**Strain along [11-20] under uniaxial stress needed for a given minimum direct gap in WMoS4 (P-6m2)**

Calculations with GFN1-xTB, run in tblite, were used to find the strain along [11-20] under uniaxial stress that brings the minimum direct gap of WMoS4 (P-6m2) to 1.254 eV, allowing a deviation of 0.010 eV. For this question the available runs cover -2.4, -1.2, +1.2 and +2.4 % only.

The opening run is made at +2.4 % and comes out at 1.015 eV. The opening run sat at the end of the available range and fell short of the target. Only one direction is left to try, so -1.2 % follows, with a result of 1.181 eV.

By a linear estimate from the last two runs, the target should lie near -2.8 %. Using the closest available setting, -2.4 %, gives 1.248 eV. This meets the target of 1.254 eV within the tolerance, and the search is complete.